Here we search for a maximum zone-centre phonon frequency without LO shift of 327.0 cm⁻¹, within 20.0 cm⁻¹, among 16 crystals of four elements. Candidates are calculated one at a time with GFN1-xTB in tblite.

Before starting, here is the mean atomic mass of every candidate:

| candidate | structure | mean atomic mass (u) |
|---|---|---|
| In4As2PN | I-4 | 82 |
| W2Mo2TeS7 | P3m1 | 76 |
| Al3Ga2As2P3 | R3m | 46 |
| Al3BAs2P2 | Pmm2 | 38 |
| Al4GaAsP4 | R3m | 38 |
| In5SbAs3P | Cm | 95 |
| Al2Ga4SbP5 | Pm | 51 |
| GaIn5As5P | P3m1 | 87 |
| In4BAsP4 | Imm2 | 67 |
| NbSi3Ge2C2 | P3m1 | 43 |
| Al6SbAs2P3 | P3m1 | 44 |
| Si3Ge2PbC2 | Pmm2 | 58 |
| In7As3P3N | Imm2 | 81 |
| Nb2Mo2SeS7 | P3m1 | 57 |
| InB7As3P5 | Cm | 36 |
| B5SbAs2P2 | Imm2 | 39 |

Earlier results for crystals of four elements show that those with a higher mean atomic mass mostly have a lower maximum zone-centre phonon frequency without LO shift. We use this to guide the choice.

First we calculate Si3Ge2PbC2 and obtain 831.9 cm⁻¹. That is too high, so the next candidate should have a higher mean atomic mass: In5SbAs3P, with 95 u. It gives 327.0 cm⁻¹. The result is within the tolerance, and this crystal is the one the search was after.